# Target lattice parameter c for ZrTi3N4 (C2/m): a search over share of Ti replaced by Hf

This workflow looks for the share of Ti replaced by Hf that brings the lattice parameter c of ZrTi3N4 (C2/m) to 5.5675 Å, allowing a deviation of 0.0100 Å, and answers the question with PBE calculations in CP2K. The available settings are 0, 33.3, 66.7 and 100 %, and runs at any other setting are not possible.

The first run, at 33.3 %, gives 5.4321 Å. As the result is too low and the direction of change is not yet known, the workflow tries 66.7 % next and obtains 5.5127 Å. From the last two points, a linear estimate places the target at roughly 89 %. The run at 100 %, the closest setting on offer, returns 5.5711 Å. With this, the target of 5.5675 Å is met within the tolerance, and no further runs are needed.

Each run mentioned above appears in the table below, listed in the order of execution.

```
share replaced (%)   c (Å)
33.3                5.4321
66.7                5.5127
100                 5.5711
```